# Target mean nearest-neighbour distance for CdAu2Pt2Ge (P-6m2): search over pressure

This search targets a mean nearest-neighbour distance of 2.708 Å, within 0.001 Å, for CdAu2Pt2Ge (P-6m2), varying the pressure. All runs use PBE in SIESTA 5.4.2. Runs can be performed at 0, 1.5, 3 and 4.5 GPa, and at no other setting.

Starting at 0 GPa, the calculation returns 2.726 Å. It is known that pressure usually brings the atoms closer together. As the value was too high, the search moved to 1.5 GPa, and the result was 2.717 Å. A linear estimate based on the last two runs points to about 3.0 GPa, and the nearest available setting, 3 GPa, yields 2.708 Å. This meets the target within the tolerance. In total, three runs were needed.